A search over pressure for a chosen volume per atom of Zn3SO2 (Imm2)

This search concerned the pressure needed for Zn3SO2 (Imm2) to reach a volume per atom of 14.2 Å³, within 0.1 Å³. The volume per atom was calculated with PBE, using VASP. Only the settings 0, 3, 6 and 12 GPa were available for the runs.

The search began at 0 GPa, which gave 14.6 Å³. Because pressure lowers the volume per atom, and the value obtained so far was too high, the appropriate next setting was 6 GPa. It gave 13.9 Å³. A linear estimate from the last two runs put the target at about 3.4 GPa, so the next run was made at the nearest available setting, 3 GPa. It gave 14.2 Å³. Since this fell within the tolerance, the search stopped after three runs.